This section searches 12 crystals of space group Pm for one whose transverse speed of sound is 3.34 km/s, within 0.10 km/s. Each candidate is calculated separately with PBE in VASP 6.6.1.

The table below lists the mean nearest-neighbour distance of each candidate as obtained in earlier calculations.

```
candidate    mean nearest-neighbour distance (Å)
AlInSbP                                     2.54
Al3GaP2N2                                   2.05
Cs3KAg2As2                                  3.13
Zn3CdSe2S2                                  2.43
Si2Ge3SnN8                                  1.81
ScAl2GaN4                                   1.93
Al2GaSb2As                                  2.58
Cd4TeSeS2                                   2.62
Al4AsP3                                     2.35
MgZnCdHgSe4                                 2.57
Cs3KAg2Bi2                                  3.36
Cs3KAg2Sb2                                  3.29
```

Earlier results for crystals of space group Pm show that a larger mean nearest-neighbour distance mostly goes with a lower transverse speed of sound. This tendency guided the choice of candidates. The first candidate is ScAl2GaN4, with a calculated transverse speed of sound of 4.55 km/s. Since the result is too high, Al4AsP3 is chosen next for its larger mean nearest-neighbour distance of 2.35 Å. Its calculated value is 3.99 km/s. The result lies above the target, so MgZnCdHgSe4, whose mean nearest-neighbour distance is larger at 2.57 Å, is calculated next. It yields 1.78 km/s. The straight line through the two latest results indicates a mean nearest-neighbour distance of about 2.41 Å. Among those left, Zn3CdSe2S2, at 2.43 Å, is nearest. It yields 2.29 km/s. The search ended without a result. On the evidence of the computed values and the rule that guided the selection, the sought crystal would have a mean nearest-neighbour distance between 2.35 Å and 2.43 Å, but none of the remaining untried candidates falls within that range. The closest value obtained was that of Al4AsP3, at 3.99 km/s.